Search over biaxial strain in the (001) plane for a target volume per atom in Ba2ZrTiO6 (P4/mmm)

The aim is to find the biaxial strain in the (001) plane that brings the volume per atom of Ba2ZrTiO6 (P4/mmm) to 14.01 Å³, within 0.04 Å³. We answer this with rigid-ion Morse in LAMMPS. The available settings are limited to -2.4, -1.2, 0, +1.2 and +2.4 %.

At 0 %, the first calculation yields 13.77 Å³. So far the result is too low. From physics, stretching a crystal usually gives it more volume. This points to +2.4 %, and the run gives 14.22 Å³. A linear estimate from the last two runs places the target near +1.3 %. We run the closest available setting, +1.2 %, and obtain 13.99 Å³. The search therefore ends after three runs, since the result falls within the tolerance.